A mean nearest-neighbour distance of 2.0283 Å, within 0.0006 Å, was sought for Fe2Co2N (P4/mmm) by varying the biaxial strain in the (001) plane. All runs were performed with PBE in VASP. The settings available for the runs are limited to -1.6, -0.8, 0, +0.8 and +1.6 %.

A first run was made at -0.8 % and gave 2.0184 Å.
Because stretching a crystal usually moves its atoms apart, a value that is too low indicates on which side the next setting should lie. Accordingly, 0 % was tried, with a result of 2.0215 Å.
A linear estimate from the last two runs places the target near +1.75 %. The run was made at +1.6 %, the closest setting available, and gave 2.0284 Å.
The value agrees with the target of 2.0283 Å within the tolerance, and the search was therefore stopped after three runs.